The task is to find the biaxial strain in the (001) plane at which NaZnSb (P4/nmm) has a mean nearest-neighbour distance of 2.946 Å, to within 0.001 Å. Calculations with MACE-MPA-0, run in MACE, are used for this. For this question, the available settings are -1.5, 0, +1.5 and +3 % only.

We begin at 0 %, which yields 2.951 Å.

Result so far: too high. Physical basis for the next step: stretching a crystal usually moves its atoms apart. Next setting: −1.5 %, giving 2.945 Å.

Since this value is within the tolerance, no further run is needed. In total, the search took two runs.